# Searching crystals of space group Immm for a wanted density

The goal is a density of 16.45 g/cm³, within 0.30 g/cm³. The candidates are 13 crystals of space group Immm. We compute them one by one using PBE in CP2K 2026.2.

Each candidate comes with a known mean atomic mass. The table shows these values.

| candidate | mean atomic mass (u) |
|---|---|
| HfNb2C3 | 66.72 |
| SiGeSn2O8 | 38.84 |
| HfSi2 | 78.22 |
| TiNbSi2 | 49.24 |
| Ti2NbN3 | 38.44 |
| Ti2NbCN2 | 38.11 |
| Ta3NiC4 | 81.20 |
| NbPt2 | 161.02 |
| TiSi3O8 | 21.68 |
| Zr2ZnNiGe2 | 75.30 |
| Sc4InN5 | 36.47 |
| Lu2InN3 | 84.46 |
| ZnPb2Se3 | 119.45 |

For crystals of space group Immm, a higher mean atomic mass mostly goes with a higher density. That is what earlier results show. So it guides which candidate we pick. First up is TiSi3O8, which gives 4.12 g/cm³. The result is too low, so the next mean atomic mass should be higher. ZnPb2Se3 has 119.45 u. It gives 7.41 g/cm³. Below target. We go to NbPt2, with its higher mean atomic mass of 161.02 u, and get 16.52 g/cm³. This is close enough to 16.45 g/cm³. So this crystal is the one we wanted.